Which of 9 crystals that contain gallium comes to a formation energy of -0.48 eV/atom, within 0.10 eV/atom? Calculations with PBE+U in VASP, made one candidate at a time, answer this. Below, each candidate is listed with its mean atomic mass, which is already known.

```
candidate    structure  mean atomic mass (u)
CsGaCoF6          Imma                 41.73
CrGa2O5           Cmcm                 33.93
Gd3Ga3CoPd2        P-6                105.85
EuGa2Se4          Cccm                 86.76
BaMn2Ga2O6       I-42m                 43.88
K2GaCoF7          Imma                 30.89
Gd3GaCo3          Cmcm                102.61
LiVGaO4           C2/c                 27.37
Ba3GaCoO6         R-3c                 57.88
```

Earlier results for crystals that contain gallium show that those with a higher mean atomic mass mostly have a higher formation energy, and I used this to guide the choice.

A first calculation for Ba3GaCoO6 gave -2.47 eV/atom. This is too low, so I turned to a crystal with a higher mean atomic mass: Gd3GaCo3, whose mean atomic mass is 102.61 u. It gave -0.28 eV/atom. As the result was above the target, the next candidate needed a lower mean atomic mass. EuGa2Se4, with 86.76 u, gave -1.31 eV/atom. The search ended without a match. From the results so far and the rule that guided the search, the wanted crystal should have a mean atomic mass between 86.76 u and 102.61 u, yet none of the untried candidates falls in that range. The closest result was that of Gd3GaCo3, at -0.28 eV/atom.